The task is to find, among 10 crystals that contain indium, one whose elastic constant C33 equals 187.4 GPa within 10.0 GPa. Each candidate is calculated in turn with SevenNet at the SevenNet-0 level.

For each candidate, the formation energy from earlier calculations is given in the table below.

```
candidate   structure  formation energy (eV/atom)
In3Sb2P         I-4m2                      -0.113
KIn2AgSe2       P-3m1                      -0.570
Al2GaInO6       P-6m2                      -2.047
InNiAu       P6_3/mmc                      -0.084
MgIn2SnO6       P-6m2                      -1.705
Sc2GaInS6          R3                      -1.177
Al2GaInO6         R32                      -2.302
In2SbP         P4/mmm                       0.081
Al4GaInN6        P3m1                      -0.981
Al3InSb2P2        R3m                      -0.277
```

In earlier results for crystals that contain indium, the formation energy and the elastic constant C33 mostly change in opposite directions: a higher formation energy is accompanied by a lower elastic constant C33. The choice of candidates follows this trend.

The first crystal calculated is KIn2AgSe2, with an elastic constant C33 of 54.1 GPa. Since the result is too low, a lower formation energy is required. The candidate MgIn2SnO6 (-1.705 eV/atom) gives 193.6 GPa. The target, 187.4 GPa, is met by this crystal, which is therefore the one sought.